## Solution: choosing among crystals that contain tellurium by density

We look among 16 crystals that contain tellurium for one with a density of 6.298 g/cm³, within 0.100 g/cm³. Each candidate is calculated separately with LDA in CP2K.

Below is the mean atomic mass of each candidate, known before the search starts.

```
candidate     structure  mean atomic mass (u)
Al2HgTe4            I-4                109.28
NiTeSe             P3m1                 88.42
InGeSb3Te7         P3m1                120.49
GaInTeSe          P-6m2                 97.78
ZnHgTeSe           Pmm2                118.14
NaBiTe2        I4_1/amd                121.79
GeSnSb4Te2S6         Cm                 80.42
BiSb3Te6             Cm                133.99
Cd2Hg8TeSeS8         Pm                114.63
Cd4Te3Se           Amm2                113.93
Hg6Te2Se3S         P3m1                143.98
Mg4SnTe4Se          R3m                 80.53
Bi2Sb2Te5S           Cm                133.15
YSbTe4            P-6m2                120.18
VTeSe             P-3m1                 85.84
Zn5TeSeS3          Imm2                 62.97
```

In earlier work on crystals that contain tellurium, crystals with a higher mean atomic mass mostly had a higher density. We rely on this trend, within crystals that contain tellurium, to pick the next candidate.

The first calculation, for Bi2Sb2Te5S, gives 7.158 g/cm³.

That is too high, so the next candidate has a lower mean atomic mass: Cd4Te3Se, with 113.93 u. It gives 5.914 g/cm³.

Drawing a straight line through the last two results, we expect the target at a mean atomic mass of roughly 119.86 u. We take YSbTe4 (120.18 u) and obtain 6.306 g/cm³.

We have found the crystal we were looking for, after three runs.